To find, among 12 crystals of three elements, the one with an effective electron mass of 0.372 mₑ, within 0.020 mₑ, I calculated the candidates one by one using LDA in CP2K 2026.2. The geometries come from an earlier relaxation with PBEsol, not from these calculations. From earlier calculations, the minimum direct gap of each candidate is already known, as the table below shows.

| candidate | structure | minimum direct gap (eV) |
|---|---|---|
| ZrSi2O6 | C222 | 5.15 |
| LaScO3 | C2/c | 3.91 |
| VGaC2 | P6_3mc | 1.02 |
| CaMg2Sb2 | P-3m1 | 1.27 |
| Al4InN5 | Immm | 3.00 |
| Y3InN4 | I4/mmm | 0.75 |
| GaInSe2 | Pmn2_1 | 1.01 |
| Y3AlO6 | R3 | 4.59 |
| ScBiO3 | Cc | 2.62 |
| Al3In2As5 | R3m | 0.58 |
| Sc3AlN4 | P-6m2 | 1.56 |
| AlGaO3 | R3c | 3.88 |

Among crystals of three elements, a larger minimum direct gap has mostly gone with a larger effective electron mass in earlier results, which helped decide which candidate to try.

The search began with Al3In2As5, at 0.049 mₑ. The value fell short, so I went on to Al4InN5, whose minimum direct gap of 3.00 eV is larger. It came out at 0.373 mₑ. That makes this crystal the one being looked for, and the search stops here.